Identifying one of the elemental crystals with a specified elastic constant C33

Among 10 elemental crystals, a crystal with an elastic constant C33 of 43 GPa is sought, within a tolerance of 8 GPa. Each candidate is calculated in turn, with PBEsol in CP2K 2026.2.

From previous calculations, the following values of the mean nearest-neighbour distance are known for the candidates.

| candidate | mean nearest-neighbour distance (Å) |
|---|---|
| In (I4/mmm) | 3.23 |
| Al (P6_3/mmc) | 2.84 |
| Zr (P6/mmm) | 2.97 |
| Si (I4/mmm) | 2.35 |
| Ti (hcp) | 2.85 |
| Sb (R-3m) | 2.97 |
| Hf (P6/mmm) | 2.93 |
| Ta (P6/mmm) | 2.70 |
| Sc (hcp) | 3.17 |
| In (P6/mmm) | 3.03 |

In earlier work on elemental crystals, crystals with a larger mean nearest-neighbour distance have mostly shown a lower elastic constant C33. The next candidate is chosen with this in mind.

The search began with In (P6/mmm). Its elastic constant C33 came out as 95 GPa. The value lies above the target. The next calculation was for Sc, which has a larger mean nearest-neighbour distance (3.17 Å), and the result was 105 GPa. Against expectation, Sc gave a result further from the target. The mean nearest-neighbour distance does not account for everything, and the search goes on. As the value is too high, the search moved to a larger mean nearest-neighbour distance, choosing In (I4/mmm) (3.23 Å). The calculation gave 43 GPa. This identifies the crystal in question, and no further candidates were examined.